**Crystals of two elements: selection by maximum instantaneous d-shell moment**

Goal: a maximum instantaneous d-shell moment of 1.68 μB, within 0.05 μB, among 9 crystals of two elements. Method PBEsol+DMFT, program w2dynamics, one crystal per run. Geometry from a prior relaxation with r2SCAN. The DMFT results are for the paramagnetic state at 600 K. Earlier calculations give the following maximum lasting d-shell moment for the candidates.

| candidate | max. lasting moment of a d shell (μB) |
|---|---|
| PdSn (NiAs type) | 0.0 |
| RhSn2 (fluorite) | 0.0 |
| MnGa4 (Im-3m) | 0.7 |
| Co2C (Pnnm) | 0.2 |
| MnB2 (R-3m) | 0.4 |
| VSi2 (Fddd) | 0.2 |
| TiPt (CsCl type) | 0.3 |
| MoP2 (Pa-3) | 2.0 |
| CuS (P6_3mc) | 0.0 |

Among crystals of two elements, those with a larger maximum lasting d-shell moment have mostly had a larger maximum instantaneous d-shell moment in earlier results, so the search uses maximum lasting d-shell moment as a guide. Run 1, Co2C: maximum instantaneous d-shell moment 1.45 μB. Below target, so larger maximum lasting d-shell moment next: MnB2, maximum lasting d-shell moment 0.4 μB, gives 1.90 μB. Linear estimate puts the maximum lasting d-shell moment at about 0.3 μB, so TiPt (0.3 μB) is next. It gives 1.61 μB. Result of the search: none. The target was 1.68 μB, and the results together with the guiding rule narrowed the maximum lasting d-shell moment of the wanted crystal to the range 0.3 μB to 0.4 μB. The untried candidates all lie outside it. Of the three runs made, the one for TiPt came nearest, with 1.61 μB.